For CdSnPb2Se4 (R3m), the strain along [0001] under uniaxial stress that brings the band gap to 0.513 eV within 0.004 eV was sought through calculations with SCAN in VASP. The structures used had been relaxed beforehand with HSE06. Runs are restricted to the settings -1.6, -0.8, 0, +0.8 and +1.6 %.

The search was begun at 0 %, where 0.492 eV was obtained. As the value was too low and the direction of change was not yet known, a second run was made at -1.6 %. It gave 0.440 eV. A linear estimate from the last two runs places the target near +0.65 %. The run was made at +0.8 %, the closest setting available, and gave 0.512 eV. The value agrees with the target of 0.513 eV within the tolerance, and the search was therefore stopped after three runs.